Finding a target formation energy among crystals that contain nitrogen

Here is how I searched the 13 crystals that contain nitrogen for one with a formation energy of -0.30 eV/atom, to within 0.04 eV/atom. Each formation energy was calculated separately with rev-vdW-DF2 in VASP 6.6.1.

The table below lists the volume per atom of each candidate, taken from earlier calculations.

| candidate | structure | volume per atom (Å³) |
|---|---|---|
| AlBSbN | Pmm2 | 16.4 |
| In3B3AsN5 | P3m1 | 11.6 |
| BaRuN2 | R3m | 17.1 |
| BSbN2 | Pmmn | 11.7 |
| B3PN2 | Cm | 9.7 |
| AgCNO | P2_1/m | 14.9 |
| AlIn2B3N6 | P-6 | 12.8 |
| ScB3N4 | Pm | 8.2 |
| Ga3InB2N6 | P3m1 | 11.1 |
| AlB4SbN4 | Cm | 13.7 |
| ScB2N3 | P3m1 | 9.2 |
| CoC2S2N2 | C2/m | 14.7 |
| InB2N3 | Amm2 | 10.8 |

Among crystals that contain nitrogen, a larger volume per atom has mostly gone with a higher formation energy in earlier results, which helped decide which candidate to try.

The first candidate was AlB4SbN4, with a formation energy of -0.47 eV/atom. Being too low, the result pointed to a crystal with a larger volume per atom. That was AgCNO, at 14.9 Å³, with a result of -0.29 eV/atom. This is therefore the crystal the search was meant to find, reached after two runs.